The aim is to find the biaxial strain in the (001) plane that brings the effective hole mass of WMo3Se4S4 (Pm) to 1.05 mₑ, within 0.02 mₑ. We answer this with PBE+D3(BJ) in GPAW 26.7.0. The available settings are limited to -3, -2, -1 and 0 %.

Our starting point is 0 %, with a result of 0.84 mₑ. Because the first run already sits at the end of the available range and its result is too low, the search continues on the one remaining side with −1 %, which yields 0.91 mₑ. The last two runs define a straight line that meets the target at about −3.0 %. We therefore calculate at −3 %, the nearest option, which gives 1.12 mₑ. A straight line through the last two runs reaches the target at about −2.3 %. The nearest available setting is −2 %, which gives 1.00 mₑ. Between −3 % and −2 %, two adjacent settings, the result passes the target of 1.05 mₑ, but neither run lands within the tolerance. We report −2 % as the closest, with 1.00 mₑ. Linear interpolation places the target at about −2.4 %.